Which of 14 crystals of two elements has a shear modulus of 51 GPa, within 5 GPa? Candidates are calculated one by one with LDA in the unnamed code. Earlier calculations supply volume per atom for all candidates, listed below.

```
candidate   structure  volume per atom (Å³)
WMo         CsCl type                  15.2
TcO3        ReO3 type                  12.7
InP          wurtzite                  24.7
TiPt3      Cu3Au type                  14.5
RuO2             Pa-3                   9.1
BN              P-6m2                   8.7
AuPt        CsCl type                  15.7
MoO3        ReO3 type                  13.3
WSi2           I4/mmm                  13.1
LiAg7           Fm-3m                  15.7
Si3Sn           P-4m2                  22.8
TaP             P-62m                  17.2
CoPt7           Fm-3m                  14.3
GeTe              R3m                  25.5
```

Among crystals of two elements, earlier results link a larger volume per atom to a lower shear modulus in most cases. The search uses this to pick the next candidate.

The first crystal calculated is GeTe, with a shear modulus of 36 GPa. This lies below the target. A crystal with a smaller volume per atom is tried next: InP, at 24.7 Å³. The result is 33 GPa. Against expectation, InP lands further from the target. So volume per atom is not the only factor. Result too low. Next candidate Si3Sn, volume per atom 22.8 Å³, smaller than before. Result 48 GPa. This crystal is the one the search was looking for.